A value of the pressure is sought for which Cu3Au (Cu3Au type) has a density of 13.100 g/cm³, within 0.050 g/cm³. The density is calculated with PBEsol using VASP. No settings other than 0, 4, 8, 12 and 16 GPa are available for runs.

At 0 GPa, a value of 12.550 g/cm³ is obtained. So far the value is too low. It is known that pressure raises the density, and the search is therefore moved to 8 GPa, where 13.089 g/cm³ results. The tolerance is met, and no further runs are needed. In all, two runs were made.